## Finding the biaxial strain in the (0001) plane that gives InAlN2 (P3m1) a chosen minimum direct gap

The target is a minimum direct gap of 0.71 eV for InAlN2 (P3m1), within 0.01 eV. The setting to vary is the biaxial strain in the (0001) plane. Each run uses PBEsol in GPAW. We can run the calculation at 0, +1.5, +3 and +4.5 %, and at no other setting.

A run at +4.5 % comes first. It returns 0.78 eV. An extreme setting was tried first. The value there is too high. Only one direction is left open. Setting +1.5 % is run next. It yields 0.71 eV. This is within the tolerance. The search ends.